To determine the strain along [0001] under uniaxial stress that gives AlW3C2 (P6_3/mmc) a mean nearest-neighbour distance of 2.2200 Å (within 0.0004 Å), I performed calculations with PBEsol in VASP. The available data are limited to the settings -2.4, -1.6, -0.8 and 0 %.

At 0 %, the starting point, the result is 2.2285 Å.

The value so far is too high. Since stretching a crystal usually moves its atoms apart, I move to −0.8 %, which gives 2.2256 Å.

A linear estimate from the last two results places the target near −2.34 %. I therefore ran at −2.4 %, the closest setting available, which gives 2.2200 Å.

The result falls within the tolerance, and three runs were enough to reach it.